Among 10 crystals that contain manganese, we seek one whose formation energy equals -2.3257 eV/atom within 0.0300 eV/atom. The formation energy is computed with LDA in GPAW 26.7.0, for a single candidate per run. For every candidate, the mean atomic mass is known beforehand. It is given in the following table.

```
candidate           mean atomic mass (u)
Mn2Al2GePb (P4mm)                     74
MnCo2Ni2W3 (Fmm2)                    105
MnGaSn (P4/nmm)                       81
Mn3Pd3Si2Ge (P-6)                     68
MnFe3Ge8 (C222)                       67
Sr2MnCoO6 (P4/mmm)                    39
Mn4Hg3Pd (Im-3m)                     116
MnRhP4 (P2/m)                         47
Mn2Co4SnSb (R-3m)                     73
Mn6GaInC2 (Fm-3m)                     54
```

Among crystals that contain manganese, a higher mean atomic mass mostly goes with a higher formation energy, as earlier results show. We use this to choose which candidate to calculate.

We begin with Mn3Pd3Si2Ge. Result: -0.2972 eV/atom. Too high. The next candidate should have a lower mean atomic mass, so we take Sr2MnCoO6, whose mean atomic mass is 39 u. Result: -2.3124 eV/atom. That meets the target of -2.3257 eV/atom, so the search stops with this crystal.